At which pressure does the Poisson's ratio of NaAlSi (P4/nmm) reach 0.270, within 0.003? Calculations with PET-OMAD-S in UPET 0.3.1 answer this. The data set covers 0, 2, 4 and 6 GPa and no other settings.

We start at 2 GPa. This gives 0.279. The result is above the target. A second run at 6 GPa shows the direction. It gives 0.301. A linear estimate from the last two runs gives about 0.4 GPa. We run at the nearest setting, 0 GPa, and get 0.264. No setting meets the target. 0 GPa and 2 GPa are neighbours, and the target of 0.270 lies between their results. Neither result is within the tolerance. The closest is 0 GPa, with 0.264. A straight line between the two results reaches 0.270 at about 0.8 GPa.

The table below lists all runs described above, in the order they were made.

| pressure (GPa) | Poisson's ratio |
|---|---|
| 2 | 0.279 |
| 6 | 0.301 |
| 0 | 0.264 |